# Screening crystals of space group Pm-3m that contain oxygen for a given minimum direct gap

Target: a minimum direct gap of 0.907 eV, within 0.100 eV, among 11 crystals of space group Pm-3m that contain oxygen. Candidates are computed one by one using PBEsol in GPAW.

Earlier calculations give the volume per atom of each candidate:

\begin{tabular}{lr}
\hline
candidate & volume per atom (Å³) \\
\hline
K3BrO & 27.548 \\
Zr3TiO8 & 10.372 \\
K3IO & 29.082 \\
K3AuO & 28.031 \\
MgZn3O4 & 9.629 \\
Na3ClO & 18.052 \\
Mg3ZnO4 & 9.471 \\
Zr3SnO8 & 10.822 \\
Ba4Se3O & 32.663 \\
Zr3HfO8 & 10.745 \\
Ca3ZnO4 & 12.692 \\
\hline
\end{tabular}

Following earlier results for crystals of space group Pm-3m that contain oxygen, in which a larger volume per atom mostly came with a smaller minimum direct gap, the choice is made accordingly. Starting with K3AuO, the minimum direct gap comes out as 0.541 eV. Below the target, hence K3BrO next, whose volume per atom of 27.548 Å³ is smaller. Result: 0.931 eV. The target, 0.907 eV, is met within tolerance, so the search ends with this crystal after two runs.